**Nb3Ga (Pm-3n): density as a function of strain along [001] under uniaxial stress**

Which strain along [001] under uniaxial stress gives Nb3Ga (Pm-3n) a density of 8.66 g/cm³? The tolerance is 0.01 g/cm³. Runs with PET-OMAD-S in UPET settle this. Only the settings -3, -1.5, 0, +1.5 and +3 % are available for runs.

The first run, at 0 %, gives 8.61 g/cm³.

It is known that stretching a crystal usually lowers its density. The value reached so far is too low. The next run therefore uses −3 %. Its result is 8.71 g/cm³.

The last two runs define a straight line. It meets the target at about −1.5 %. At −1.5 %, the nearest setting, the value is 8.66 g/cm³.

The tolerance is met. The search is complete after three runs.